Question: at which pressure does the volume per atom of La2HfPbO6 (R-3) reach 15.755 Å³, within 0.050 Å³? Calculations with PBEsol in the unnamed code are used to find out. Calculations are limited to 0, 1.5, 3 and 6 GPa.

At 0 GPa the result is 15.980 Å³. Current value too high. As pressure lowers the volume per atom, 3 GPa is the setting to try now. It gives 15.480 Å³. Drawing a straight line through the two latest results points to roughly 1.3 GPa. At 1.5 GPa, the nearest setting, the value is 15.722 Å³. Target reached, and the search ends after three runs.